# Selecting one of the crystals of space group I4/mmm by its mean nearest-neighbour distance

This memo covers a search through 13 crystals of space group I4/mmm for a mean nearest-neighbour distance of 2.2520 Å, with a tolerance of 0.0300 Å. I run SevenNet-0 calculations in SevenNet on one candidate at a time.

The mean atomic mass of each candidate is known in advance, as listed here.

```
candidate      mean atomic mass (u)
Nb4CN2                           59
Mg6CdO7                          26
NbPb2O4                          82
Ba3SeO2                          87
Sc3In2N5                         43
BaNi2P2                          63
BaCu2As2                         83
SrLi2Nb2O7                       33
Ti2Ag                            68
Ba2CaNb4PbO12                    54
Sc2SO2                           31
Al3Cu4                           48
Ag5Au4                          147
```

I picked the candidate using earlier results for crystals of space group I4/mmm, where the mean nearest-neighbour distance is mostly larger when the mean atomic mass is higher. For BaCu2As2, the first candidate, I get 2.6898 Å. The value lies above the target, which points to a lower mean atomic mass. The next candidate is SrLi2Nb2O7, with 33 u, and it yields 2.0633 Å. Linear estimate from the last two results: a mean atomic mass of about 48 u. Nearest remaining candidate: Al3Cu4, with 48 u. Result: 2.5357 Å. From the last two runs, a straight line reaches the target at a mean atomic mass of about 39 u. I took Sc3In2N5 (43 u), the nearest one left, and got 2.2709 Å. That is within tolerance of the target, so this is the crystal the search was for.